Using TPSS in VASP 6.6.1, the band gap is calculated for candidates from 15 crystals of space group Cm in turn until one lies within 0.1 eV of 4.5 eV. The crystal structures were relaxed with PBE before these calculations.

The mean atomic mass is already known for every candidate and is listed below.

| candidate | mean atomic mass (u) |
|---|---|
| GeSnTeSe | 99 |
| AlGa2InO6 | 38 |
| AlGa5Sb6 | 92 |
| Ta3Si5Ge | 84 |
| CoNiPd2 | 83 |
| MnH4BrClO2 | 23 |
| Ge2SnTe3 | 108 |
| Co2RhRu | 80 |
| ScAlGa2O6 | 31 |
| ScAl3O6 | 22 |
| GeSnSb4Se8 | 94 |
| LuAlGa2O6 | 44 |
| NaZrTiBiO6 | 47 |
| CoPd2Pt | 117 |
| Nb3W3C5 | 81 |

The candidates are crystals of space group Cm. For such crystals of space group Cm, earlier results link a higher mean atomic mass with a smaller band gap in most cases. The choice relies on this link. Starting with GeSnTeSe, the result is 0.2 eV. To bring the value up, ScAl3O6 is calculated next, with a lower mean atomic mass of 22 u. It yields 4.5 eV. The value falls inside the tolerance. This is the crystal the search was for.